### Screening crystals of space group Cm that contain boron by maximum atomic spin moment

Our task is to find, among 10 crystals of space group Cm that contain boron, a crystal with a maximum atomic spin moment of 1.826 μB, within 0.080 μB. Each candidate gets its own PBEsol calculation in VASP.

We know the volume per atom of every candidate from earlier calculations. The table shows them.

```
candidate  volume per atom (Å³)
MnCo2NiB2                  8.52
Fe2NiPdB2                  9.47
Fe2CoPtB2                  9.60
MnCoNi2B2                  8.64
MnCoPt2B2                 10.63
Fe2CoPdB2                  9.47
Fe2CoNiB2                  8.59
FeCo2NiB2                  8.48
FePt3B4                   10.04
FeNiB2                     7.70
```

Earlier results for crystals of space group Cm that contain boron show that those with a larger volume per atom mostly have a larger maximum atomic spin moment. We use that to pick which candidate to try.

1. We try MnCoNi2B2 first and find 2.192 μB.
2. Since we're above the target, we try MnCo2NiB2, with its smaller volume per atom of 8.52 Å³. It gives 1.846 μB.

That is the one we want, so we stop the search after two runs.